The task is to find, among 15 crystals of four elements, a crystal whose mean nearest-neighbour distance lies within 0.030 Å of 2.462 Å. Candidates are calculated one after the other with AM05 in VASP 6.6.1.

The table below gives the known mean atomic mass of each candidate.

| candidate | structure | mean atomic mass (u) |
|---|---|---|
| GeBi2Te2Se2 | I-4m2 | 129 |
| SrLa2TiO6 | R32 | 51 |
| TaAlGe2O6 | Fm-3m | 45 |
| B4AsP2N | Amm2 | 24 |
| Mg2AlCuSe4 | I-42m | 57 |
| LaCuPO | P4/nmm | 62 |
| Ba2MgWS6 | Fm-3m | 68 |
| CdHgPCl | P3m1 | 95 |
| In2Co6CN | Fm-3m | 61 |
| ZrHfSn2O8 | Pmm2 | 53 |
| Sc2GaInN4 | Cmmm | 41 |
| Al4CdAs4S | R3m | 55 |
| Al3NiCuRu | Amm2 | 51 |
| MnFeNi5Pd | P4/mmm | 64 |
| MgSnPb4S6 | P2/m | 97 |

In earlier results for crystals of four elements, a larger mean nearest-neighbour distance is mostly found together with a higher mean atomic mass. This helps in picking the next candidate. Starting with CdHgPCl, the calculation gives 2.540 Å. This is too high, so a crystal with a lower mean atomic mass is next: Ba2MgWS6, whose mean atomic mass is 68 u. It gives 2.582 Å. The result for Ba2MgWS6 moved away from the target, against the rule of thumb, so the mean atomic mass is not all that counts. The search continues. With the value too high, a candidate with a lower mean atomic mass follows. Mg2AlCuSe4, whose mean atomic mass is 57 u, gives 2.453 Å. The search ends here, as this crystal is the one that was looked for.